Calculations with PBE in the unnamed code are used to search 10 crystals that contain cobalt for one whose mean nearest-neighbour distance comes to 2.0277 Å, allowing a deviation of 0.0200 Å, with one candidate calculated at a time. Each candidate's mean atomic mass is available beforehand and is given in the following table.

| candidate | mean atomic mass (u) |
|---|---|
| Ti3Co2Si3 (Cmcm) | 43 |
| Fe2CoPt (Immm) | 91 |
| CoNiCuRh (C2) | 71 |
| Al5Co2Cu3 (P4/mmm) | 44 |
| Sc2ZrCoO6 (Fm-3m) | 34 |
| V3Ga2Co3N2 (P-4m2) | 50 |
| CoB (Pnma) | 35 |
| Mn4Al4CoNi3Si4 (P-43m) | 42 |
| V2MnCoAs2 (R3m) | 61 |
| MnFeCoNi2 (Pc) | 57 |

Earlier results for crystals that contain cobalt show that those with a higher mean atomic mass mostly have a larger mean nearest-neighbour distance, and this trend guides the choice of candidates. The first candidate is V3Ga2Co3N2, and its mean nearest-neighbour distance is calculated to be 2.0655 Å. Since this is too high, a crystal with a lower mean atomic mass is taken next: Al5Co2Cu3, with a mean atomic mass of 44 u, which gives 2.5202 Å. The outcome for Al5Co2Cu3 goes against the rule of thumb, since it lies further from the target, and so the mean atomic mass cannot be all that matters. The search carries on. Because the value exceeds the target, Sc2ZrCoO6 is tried next, since its mean atomic mass of 34 u is lower. It returns 2.0322 Å. This crystal thus meets the target of 2.0277 Å, which concludes the search.